The aim is to find the share of Sr replaced by Ca that brings the entropy at 298 K of SrO (rock salt) to 20.0 J/(K·mol of atoms), within 0.4 J/(K·mol of atoms). We answer this with PBEsol in Quantum ESPRESSO 7.5. The available settings are limited to 0, 25, 50, 75 and 100 %.

Our starting point is 50 %, with a result of 25.2 J/(K·mol of atoms). The result lies above the target, so we probe 75 % to see which way the value moves. This run gives 22.8 J/(K·mol of atoms). We extend the step to 100 %, since the last change is in the right direction but insufficient. The result is 20.1 J/(K·mol of atoms). This value is within the tolerance, which ends the search.